Aim: the pressure that brings the lattice parameter a of Sr2ZrHfO6 (Fm-3m) to 8.029 Å, within 0.010 Å. Method: PBEsol in SIESTA. My calculations are restricted to the settings 0, 5, 10 and 15 GPa, so I cannot evaluate any value in between.

At 0 GPa, the first calculation yields 8.231 Å. So far the value is too high. It is known that pressure usually shortens the lattice parameters. I therefore choose 10 GPa as the next setting and obtain 8.091 Å. From a straight line through the last two results, I expect the target near 14.4 GPa. At 15 GPa, the nearest setting I can use, the result is 8.030 Å. This meets the target of 8.029 Å: at 15 GPa, the value is 8.030 Å. The search took three runs.